## Search over shear strain between [001] and [100] for a set mean nearest-neighbour distance of TiTaC2 (Pmmn)

The question is which shear strain between [001] and [100] brings the mean nearest-neighbour distance of TiTaC2 (Pmmn) to 2.141 Å, within 0.003 Å. Calculations with rev-vdW-DF2 in CP2K 2026.2 answer it. Runs are possible only at 0, +1.5, +3 and +4.5 %.

At 0 %, the first result is 2.179 Å. The first setting lay at the edge of the range. The resulting value was too high. The search could only continue in one direction. It continued with +3 %. The value there is 2.143 Å. This matches the target within the tolerance. The search ends here.